**Crystals that contain molybdenum screened by elastic constant C33**

Here 10 crystals that contain molybdenum are searched for an elastic constant C33 of 863.59 GPa, within 20.00 GPa. PET-OMat-S runs in UPET take them one after another.

For each candidate, earlier calculations have already given the volume per atom:

| candidate | volume per atom (Å³) |
|---|---|
| Pt4Mo (I4/m) | 15.458 |
| TiMoN (P3m1) | 12.299 |
| Ag6MoSiO8 (R3) | 15.896 |
| CsMo2BiO8 (P-3m1) | 23.203 |
| TiMoSiC (R3m) | 13.047 |
| HfMoN2 (P-3m1) | 11.041 |
| Al4Ir2Ru2Mo (P3m1) | 17.103 |
| WMo2C3 (P-6m2) | 10.459 |
| ZrNbMoC2 (R3m) | 13.335 |
| Al2Mo (P6/mmm) | 15.199 |

For crystals that contain molybdenum, a larger volume per atom has mostly come with a lower elastic constant C33 in earlier results, and the choice uses this. TiMoN comes first, with an elastic constant C33 of 384.36 GPa. To bring the value up, the next candidate has a smaller volume per atom: WMo2C3 (10.459 Å³). It returns 874.83 GPa. This is the crystal that was looked for.